Which of 9 crystals of space group R-3m has a minimum direct gap of 5.6 eV, to within 0.2 eV? To answer this, the minimum direct gap is calculated for one candidate at a time, with HSE06@PBE in GPAW 26.7.0. Before these calculations, the structures were relaxed with rev-vdW-DF2.

For each candidate we already know the mean atomic mass, as listed below.

| candidate | mean atomic mass (u) |
|---|---|
| CdSnF4 | 51.19 |
| ZnCl2 | 45.43 |
| CdCl2 | 61.10 |
| HgCl2 | 90.50 |
| CaCl2 | 36.99 |
| Bi2TeSe2 | 140.70 |
| PbBr2 | 122.34 |
| Pb2SeS | 131.36 |
| Sb2TeSe2 | 105.81 |

Within crystals of space group R-3m, earlier calculations suggest that a higher mean atomic mass usually comes with a smaller minimum direct gap. That tendency guides which candidate is tried next. First, CdSnF4 is calculated, giving 4.7 eV. As the result lies below the target, the next choice is CaCl2, with a lower mean atomic mass of 36.99 u. It gives 6.9 eV. The last two results, taken on a straight line, point to a mean atomic mass of about 45.38 u. We therefore take ZnCl2, whose mean atomic mass of 45.43 u is nearest, and obtain 5.7 eV. ZnCl2 meets the target with 5.7 eV, after three runs.